### Finding a crystal with a target maximum zone-centre phonon frequency without LO shift among crystals of the CsCl type that contain magnesium

Among 12 crystals of the CsCl type that contain magnesium, I looked for one with a maximum zone-centre phonon frequency without LO shift of 206.2 cm⁻¹ (within 5.0 cm⁻¹), calculating candidates one by one with PBEsol in VASP 6.6.1.

The mean atomic mass of each candidate is already known and is listed below.

```
candidate  mean atomic mass (u)
YMg                        56.6
MgZn                       44.8
MgHg                      112.4
MgRh                       63.6
MgAg                       66.1
MgCd                       68.4
MgNb                       58.6
MgTi                       36.1
MgPd                       65.4
DyMg                       93.4
LaMg                       81.6
CeMg                       82.2
```

Earlier results for crystals of the CsCl type that contain magnesium show that those with a higher mean atomic mass mostly have a lower maximum zone-centre phonon frequency without LO shift, and this is used to guide the choice of candidates.

The first candidate is MgCd, with a calculated maximum zone-centre phonon frequency without LO shift of 184.9 cm⁻¹. Too low, so MgNb was next, as its mean atomic mass of 58.6 u is lower. The result was 302.8 cm⁻¹. A linear estimate from the last two results points to a mean atomic mass near 66.6 u. The closest remaining candidate is MgAg, at 66.1 u, which gives 209.5 cm⁻¹. With this result, the crystal sought has been found, after three runs.